Which number of layers gives SnSeS (P3m1) a minimum direct gap of 1.86 eV within 0.04 eV? Calculations with HSE06@PBE in GPAW answer this. The crystal structures had been relaxed with PBE+D3(BJ) before these calculations. The accessible settings are limited to 1, 2, 3 and 5 layers.

A first calculation at 3 layers returns 1.69 eV. The value is too low, but a single point gives no direction. At 1 layer the result is 2.12 eV. The target lies between the results at 1 layer and 3 layers, so the next run is at 2 layers, between them. It gives 1.88 eV. The run at 2 layers gives 1.88 eV, which is close enough to 1.86 eV. In total, three runs were needed.

The table gives every run in the order of execution.

| layers | minimum direct gap (eV) |
|---|---|
| 3 | 1.69 |
| 1 | 2.12 |
| 2 | 1.88 |